# Biaxial strain in the (001) plane required for a target volume per atom in Li2PdH4 (I4/mmm)

This section determines the biaxial strain in the (001) plane for which Li2PdH4 (I4/mmm) has a volume per atom of 9.25 Å³, with a tolerance of 0.05 Å³. The calculations were done with VASP at the PBE level. Settings other than -3, -1.5, 0, +1.5 and +3 % cannot be run.

At −3 %, the calculated value is 8.97 Å³. The current result is too low. Since stretching a crystal usually gives it more volume, the next run uses −1.5 %, on the side this indicates. It gives 9.22 Å³. This meets the target of 9.25 Å³ within the tolerance, and the search stops here.